Which biaxial strain in the (100) plane gives SrSnO3 (I4/mcm) a mean nearest-neighbour distance of 2.148 Å, to within 0.003 Å? r2SCAN runs in VASP settle this. Only the settings -3, -1.5, 0, +1.5 and +3 % are available for runs.

The first run, at 0 %, gives 2.165 Å.

The result so far is too high. As stretching a crystal usually moves its atoms apart, the search moves to -3 %, which yields 2.126 Å.

Drawing a straight line through the last two results puts the target near -1.3 %. The run at -1.5 %, the nearest setting, gives 2.146 Å.

This matches the target of 2.148 Å within the tolerance, so the search ends after three runs.